At which strain along [100] under uniaxial stress does the electronic permittivity of BaSrTi2O6 (I4mm) reach 6.387, within 0.010? Calculations with PBEsol in VASP answer this. Only the settings 0, +1.5, +3 and +4.5 % are available for calculation.

A first calculation at 0 % yields 6.293.

No setting lies past the first one, and that first run gives a value that is too low. The search therefore turns to the remaining side and tries +1.5 %, which produces 6.383.

The value falls inside the tolerance around the target, which ends the search after two runs.